We determine the biaxial strain in the (010) plane for which the density of CrNiPdPt (P2/m) comes to 13.09 g/cm³, within 0.02 g/cm³, by a sequence of calculations with PBEsol in VASP 6.6.1. At settings other than -1.6, -0.8, 0, +0.8 and +1.6 %, no runs could be done.

At 0 %, the first calculation yields 12.87 g/cm³. It is known that stretching a crystal usually lowers its density. With the current value too low, the search therefore moves to −0.8 %, where the result is 12.98 g/cm³. Drawing a straight line through the two most recent results gives an estimate of about −1.60 %. At the nearest available setting, −1.6 %, the value is 13.08 g/cm³. This result is close enough to the target of 13.09 g/cm³, so the search stops here, after three runs in total.